### A search among crystals that contain silicon for a prescribed mean nearest-neighbour distance

Among 9 crystals that contain silicon, we seek one with a mean nearest-neighbour distance of 2.307 Å to within 0.020 Å, calculating the mean nearest-neighbour distance with r2SCAN in VASP for one candidate at a time. The table below lists the previously known mean atomic mass of each candidate.

```
candidate	mean atomic mass (u)
Si3Ge2PbC2 (Amm2)	57.59
HfSiGe2O8 (Pmmm)	39.99
Cd4SiSnO8 (P2/m)	51.74
HfSiGe4N8 (R3m)	43.51
Si3Ge3N8 (Pm)	29.59
Co3PtSi2Ge2 (Pm)	71.66
SiGeO4 (P-3m1)	27.45
TiNbSi2Ge2 (C2)	57.03
TaWSiC (Pmm2)	101.22
```

The choice of candidates is guided by the observation, from earlier results for crystals that contain silicon, that a higher mean atomic mass tends to coincide with a larger mean nearest-neighbour distance.

We begin with Si3Ge3N8, for which the mean nearest-neighbour distance is 1.765 Å.

As this falls short of the target, a crystal with a higher mean atomic mass is chosen next: Co3PtSi2Ge2, with 71.66 u, which gives 2.320 Å.

Agreement with 2.307 Å is achieved within the tolerance, identifying this crystal as the one sought.